The task is to pick, from 10 crystals that contain titanium, a crystal whose Drude plasma energy is 4.522 eV, give or take 0.200 eV. Each candidate is calculated in turn with r2SCAN, using the unnamed code.

Earlier calculations give us the Fermi velocity of every candidate. These values are collected in the following table.

| candidate | structure | mean Fermi velocity (×10⁵ m/s) |
|---|---|---|
| TiW3 | Fm-3m | 5.9 |
| TiN | P6_3/mmc | 4.9 |
| TiPd2Sn | Heusler | 3.7 |
| TiN | R3m | 2.7 |
| ZrTi2C | Cmmm | 3.0 |
| TiN | rock salt | 7.3 |
| ZrTi2O | Cmmm | 3.1 |
| Ti2Mo | I4/mmm | 2.8 |
| TiN | NiAs type | 4.5 |
| TiPd2 | Immm | 4.1 |

Among crystals that contain titanium, a higher Fermi velocity mostly goes together with a higher Drude plasma energy, as earlier results show. This gives us a useful hint for choosing the next candidate.

First we take TiN (rock salt), for which the Drude plasma energy is 7.861 eV.

The result is above the target. Moving to a lower Fermi velocity leads to TiN (NiAs type), whose Fermi velocity is 4.5 ×10⁵ m/s. The calculation gives 4.628 eV.

Because this result is within the tolerance, this crystal is the one we were looking for.